At what biaxial strain in the (001) plane would the mean nearest-neighbour distance of MgZn3O4 (Cm) reach 1.993 Å, within 0.001 Å? Calculations with PBE in GPAW were used to find out. Only a fixed set of settings was available for the simulations: 0, +1.5, +3 and +4.5 %.

The initial run was made at +1.5 % and gave 2.002 Å.

The value so far was too high. Since stretching a crystal usually moves its atoms apart, the next run used 0 %, which gave 1.993 Å. With that, the target of 1.993 Å was met, and the search stopped.